### Selecting among crystals that contain thallium by their minimum direct gaps

This search targets a minimum direct gap of 1.364 eV (within 0.100 eV) among 14 crystals that contain thallium. I calculate candidates one by one with GLLB-SC in GPAW. The structures used here had been relaxed beforehand with r2SCAN, a different method.

For guidance, the table below gives the known mean atomic mass of each candidate.

| candidate | mean atomic mass (u) |
|---|---|
| TiTl2F6 (P-3m1) | 63.40 |
| TlGeI3 (R3m) | 131.54 |
| TlSe (I4/mcm) | 141.68 |
| Ba2TlPCl2 (P-6m2) | 96.82 |
| GaTlTe2 (I4/mcm) | 132.33 |
| InTlS2 (R-3m) | 95.83 |
| TlCl (CsCl type) | 119.91 |
| TlBiS2 (R-3m) | 119.37 |
| InTlS2 (I4/mcm) | 95.83 |
| Tl2SnAs2S6 (P-3) | 79.06 |
| GaTlS2 (I4/mcm) | 84.56 |
| Tl2SnCl6 (Fm-3m) | 82.24 |
| TlBiSe2 (R-3m) | 142.83 |
| TlBiTe2 (R-3m) | 167.14 |

In earlier results for crystals that contain thallium, candidates with a higher mean atomic mass mostly showed a smaller minimum direct gap. I choose the next candidate accordingly.

A first calculation for InTlS2 (R-3m) yields 2.013 eV. The result exceeds the target. I therefore choose TlBiS2, whose mean atomic mass is higher at 119.37 u, and obtain 1.267 eV. TlBiS2 meets the target with 1.267 eV, reached after two runs.